## Finding the biaxial strain in the (0001) plane that gives ZrTiW3C5 (R3m) a chosen volume per atom

This section determines the biaxial strain in the (0001) plane that brings the volume per atom of ZrTiW3C5 (R3m) to 10.797 Å³ within 0.030 Å³. The calculations use PBEsol in VASP. We can run the calculation only at -2.4, -1.2, 0, +1.2 and +2.4 %.

We start the search at 0 %, which gives 10.634 Å³.

So far the value is too low. Given that stretching a crystal usually gives it more volume, the search turns to +1.2 %, where the calculation yields 10.779 Å³.

That meets the target: at +1.2 % the value is 10.779 Å³, after two runs.